**Screening crystals of space group P-6m2 by elastic constant C12**

We search among 16 crystals of space group P-6m2 for one with an elastic constant C12 of 158 GPa within 9 GPa, computing one candidate at a time with MACE-MPA-0 in MACE.

The following table gives the volume per atom of the candidates, as obtained in earlier calculations.

```
candidate,volume per atom (Å³)
GaCo2Pt2Ge,13.921
Ni2SbAs,16.159
TiMo3C4,10.438
ZnBeS2,17.784
Ti12Zn2TlSn,17.273
CdAu2Pt2Ge,17.559
NbCo6Mo,11.873
ScTi6Nb,17.862
W2MoN3,9.880
Mg4As2Se,27.783
HfNb3C2N2,11.330
Th2Au3Pt,22.735
NiPtIr6,14.276
ScGaIn2Te6,33.606
ZrHfN2,11.957
CoRu2Mo,13.572
```

Among crystals of space group P-6m2, a larger volume per atom has mostly gone together with a lower elastic constant C12 in earlier results, and the search makes use of this.

We start with Mg4As2Se. The calculation gives 48 GPa.

Since the result is too low, we go to a smaller volume per atom: ScTi6Nb, at 17.862 Å³, gives 144 GPa.

A linear estimate from the last two results places the target near a volume per atom of 16.415 Å³. We take Ni2SbAs, the closest remaining candidate at 16.159 Å³, and obtain 105 GPa.

The rule of thumb fails for Ni2SbAs, so more than the volume per atom matters here. We go on with the search. Since the result is too low, we go to a smaller volume per atom: ZrHfN2, at 11.957 Å³, gives 139 GPa.

To raise the result, we pick TiMo3C4, whose volume per atom is smaller at 10.438 Å³. The calculation gives 257 GPa.

From a linear estimate through the last two points, the target lies at a volume per atom of about 11.712 Å³. NbCo6Mo, at 11.873 Å³, comes closest and returns 161 GPa.

The value meets the target of 158 GPa within the tolerance, so this crystal is the one we want.